# Finding the biaxial strain in the (001) plane that gives VWN2 (Pmm2) a target volume per atom

This search looks for the biaxial strain in the (001) plane that brings the volume per atom of VWN2 (Pmm2) to 9.80 Å³ within 0.02 Å³, using SevenNet with SevenNet-l3i5. The settings available for a run are 0, +0.8, +1.6 and +2.4 %, and nothing in between.

The first run, at 0 %, gives 9.68 Å³. So far the value is too low, and stretching a crystal usually gives it more volume. That points to +0.8 % as the next setting, and it gives 9.75 Å³. Going by a straight line through the two latest results, the target should be at roughly +1.37 %. So we take +1.6 %, the nearest available, and obtain 9.83 Å³. The closest result is 9.83 Å³, from +1.6 %, but it is still outside the tolerance. The target 9.80 Å³ lies between the results for the neighbouring settings +0.8 % and +1.6 %, and a linear estimate places it at about +1.30 %.